The candidates are 12 crystals that contain tantalum, and the target is a formation energy of −1.005 eV/atom, within 0.100 eV/atom. Calculations with r2SCAN in VASP treat them one at a time. The following table collects the mean nearest-neighbour distance of each candidate from earlier calculations.

```
candidate,mean nearest-neighbour distance (Å)
LaTaSn2O6 (Fm-3m),2.226
Ta3CN2 (Amm2),2.094
TaNb2C3 (C2/m),2.233
Ta2Co9Mo (R3m),2.458
TaNbSiC (Pmm2),2.366
BaTaPO2 (P4/mmm),2.337
Ba2TaBiO6 (C2/m),2.173
TaV2N3 (I4/mmm),2.025
TaNbGe4 (F222),2.617
TaGe (P6_3/mmc),2.544
Ba2TaFeO6 (Fm-3m),2.181
Ta7Nb (Im-3m),2.868
```

Within crystals that contain tantalum, those with a larger mean nearest-neighbour distance have mostly shown a higher formation energy in earlier results, and the selection follows this rule.

First, TaGe is calculated, giving a formation energy of 0.323 eV/atom. Since the result exceeds the target, the next choice is TaNb2C3, whose mean nearest-neighbour distance of 2.233 Å is smaller. It yields −0.601 eV/atom. A straight line through the last two results puts the target at a mean nearest-neighbour distance of about 2.097 Å. Of the remaining candidates, Ta3CN2 comes nearest with 2.094 Å and gives −1.052 eV/atom. This is the crystal sought, and the search ends.